The minimum direct gap of PbTe (rock salt) is to be brought to 0.681 eV, within 0.004 eV. The required strain along [110] under uniaxial stress is found by runs with PBEsol, done in FLEUR. For the structures, an earlier relaxation with HSE06 was used. Runs are possible only at 0, +1.5, +3 and +4.5 %.

The search is started at 0 %. The result is 0.719 eV.

Too high a value was returned by the first run. That run had been made at an extreme setting. For this reason the remaining candidates all lie on one side, and +3 % is taken next. The result is 0.683 eV. This is within the tolerance, and the search ends.